# Looking among crystals of two elements for one with a given mean nearest-neighbour distance

Here the task is to pick, out of 11 crystals of two elements, one whose mean nearest-neighbour distance is 1.72 Å, within 0.02 Å. Each candidate is run separately with rigid-ion Morse in LAMMPS. Already known for every crystal is the mean atomic mass, given in the table below.

| candidate | mean atomic mass (u) |
|---|---|
| GeO2 (Fd-3m) | 34.9 |
| SnO2 (Pbca) | 50.2 |
| SnO2 (Fddd) | 50.2 |
| SiO2 (P6_222) | 20.0 |
| GeO2 (P6_222) | 34.9 |
| SiO2 (fluorite) | 20.0 |
| SrO (P6_3/mmc) | 51.8 |
| SiO2 (P4_12_12) | 20.0 |
| ZnO (zinc blende) | 40.7 |
| SiO2 (R32) | 20.0 |
| MnO (rock salt) | 35.5 |

Earlier results for crystals of two elements show that those with a higher mean atomic mass mostly have a larger mean nearest-neighbour distance, which helps guide the choice.

1. A first run on SiO2 (P4_12_12) yields 1.59 Å.
2. Too low. Moving to a higher mean atomic mass, the next candidate is GeO2 (Fd-3m) at 34.9 u, giving 1.72 Å.

This crystal matches 1.72 Å within tolerance, which ends the search.